Calculations with PBEsol in VASP are used to find which of 10 crystals that contain silver has a Young's modulus of 17 GPa, within 2 GPa. They are made for one candidate at a time.

The following table gives, for each candidate, the volume per atom obtained in earlier calculations.

\begin{tabular}{lr}
\hline
candidate & volume per atom (Å³) \\
\hline
Y2Ti4AgAuO12 (Pm) & 11.52 \\
TiAlAg (I4mm) & 15.93 \\
AgBr (rock salt) & 22.82 \\
K2GaAgF6 (Fm-3m) & 15.40 \\
NaAg2IBr2 (P3m1) & 25.52 \\
Ag2HgI4 (P-42m) & 36.17 \\
CuAgSn2 (P-3m1) & 20.33 \\
LuAgS2 (R-3m) & 19.73 \\
Mg4Ag3AuSb4 (P-43m) & 22.52 \\
Al2Ag2SO3 (C2) & 14.28 \\
\hline
\end{tabular}

Among crystals that contain silver, a larger volume per atom has mostly gone together with a lower Young's modulus in earlier results, and the search makes use of this.

We begin with TiAlAg and obtain 160 GPa. This is too high, so the next candidate should have a larger volume per atom: Ag2HgI4, with a volume per atom of 36.17 Å³. It gives 16 GPa. The result meets the target of 17 GPa within the tolerance, and this crystal is the one sought.